## Tuning of Nb2N (P-31m) toward a target density by means of the pressure

Runs at different values of the pressure were performed with PBEsol in the unnamed code in order to bring the density of Nb2N (P-31m) to 8.53 g/cm³, within 0.02 g/cm³. The settings accessible to the calculations are restricted to -2, -1, 0, 0.3, 0.7, 1.5, 5, 7.5 and 10 GPa.

A first run at 0 GPa gives 8.38 g/cm³. The last value was found to be too low. This points to the side of 5 GPa, because pressure raises the density, and a value of 8.53 g/cm³ was obtained with that setting. This result meets the target within the tolerance. The search was accordingly concluded, two runs having been made in all.